# Searching crystals that contain germanium for a given effective hole mass

Problem: 8 crystals that contain germanium are candidates for an effective hole mass of 1.3 mₑ, within 0.1 mₑ. We calculate them one by one with r2SCAN in GPAW. A separate method, PBE, was used to relax the structures first. From earlier calculations, the candidates have the following values of minimum direct gap.

| candidate | structure | minimum direct gap (eV) |
|---|---|---|
| Si7Ge3 | Cm | 0.967 |
| GeCO4 | C2 | 4.665 |
| Mg2GeSnO6 | R3 | 3.759 |
| Si11Ge | Cm | 1.267 |
| Mg2GeO4 | P-3m1 | 4.024 |
| Cd2GeSnO6 | R3 | 1.165 |
| Mg2WGeO6 | R3 | 2.161 |
| Ge6SnTe6Se | Cm | 0.517 |

Use the trend found earlier for crystals that contain germanium: a larger minimum direct gap mostly means a larger effective hole mass.

We start with GeCO4: 3.9 mₑ. Since the value is too high, Si11Ge follows, its minimum direct gap being smaller at 1.267 eV. It yields 0.2 mₑ. Linear estimate from the last two results: a minimum direct gap of about 2.277 eV. The closest remaining candidate is Mg2WGeO6, at 2.161 eV. It gives 1.7 mₑ. Solution. To reach 1.3 mₑ, the wanted crystal would need a minimum direct gap between 1.267 eV and 2.161 eV, as follows from the results and the search rule. No untried candidate falls in this interval, and the search closes here. The closest value obtained was 1.7 mₑ, for Mg2WGeO6.